### ZrCuPb (P6_3/mmc): mean nearest-neighbour distance as controlled by biaxial strain in the (0001) plane

Using PBE in VASP, the biaxial strain in the (0001) plane was adjusted from run to run to bring the mean nearest-neighbour distance of ZrCuPb (P6_3/mmc) to 2.785 Å, within 0.004 Å. The available settings are limited to -1.2, 0, +1.2 and +2.4 %.

Run 1 is at 0 % and gives 2.809 Å.
The value so far is too high. Since stretching a crystal usually moves its atoms apart, the next run used -1.2 %, which gave 2.782 Å.
The result falls within the tolerance, which completes the search.